The task: among 9 crystals of space group R-3, find one with a refractive index of 2.436, within 0.020. Each candidate takes a PBE calculation in VASP, run one after another.

We start from the minimum direct gap values of the candidates, which come from earlier calculations:

```
candidate  minimum direct gap (eV)
Li8TiO6                       3.45
MgCdC2O6                      4.34
Li8ZrO6                       5.14
Li8HfO6                       5.56
Li2WGeO6                      3.07
Li2TaNbO6                     2.95
ScAlO3                        4.50
MgSiO3                        5.94
Li2TaPO6                      3.85
```

Earlier results for crystals of space group R-3 show that those with a larger minimum direct gap mostly have a lower refractive index. We use this to guide the choice.

Starting with Li8HfO6, we get a refractive index of 1.825. That is too low, so the next crystal should have a smaller minimum direct gap: Li2TaNbO6, with 2.95 eV. It gives 2.424. So this is the crystal we wanted, found after two runs.